## Searching crystals of space group P2/m for a chosen volume per atom

Which of 11 crystals of space group P2/m has a volume per atom of 16.2 Å³, within 0.7 Å³? The volume per atom is calculated with PET-OMAD-S in UPET, one candidate at a time. The known mean atomic masses of the candidates are listed below.

```
candidate     mean atomic mass (u)
Hf3CN2                        95.9
HfInC2                        79.3
CaMgZn4As4                    62.6
Cu5Pt                         85.5
Sc4AlGa2InN8                  35.8
Cd8Se5S3                      86.9
Sn3TeSe2                     106.9
HfW3O8                        71.5
SnPbPBr                      109.2
NbW3Si8                       72.4
HfTiRu2O8                     46.4
```

The search relies on a trend seen in earlier results for crystals of space group P2/m. Those with a higher mean atomic mass mostly have a larger volume per atom. For a start, Cd8Se5S3 is taken. Its volume per atom is 21.4 Å³. The result is above the target. A crystal with a lower mean atomic mass is next, HfTiRu2O8 at 46.4 u, and it gives 10.9 Å³. The last two results, on a straight line, point to a mean atomic mass of about 66.8 u. Among those left, CaMgZn4As4 is closest with 62.6 u. Its result is 19.6 Å³. No match was found. Judging by the results so far and the rule behind the search, the mean atomic mass of the wanted crystal should lie between 46.4 u and 62.6 u. No candidate left to try has a mean atomic mass in that interval. The closest was CaMgZn4As4, at 19.6 Å³.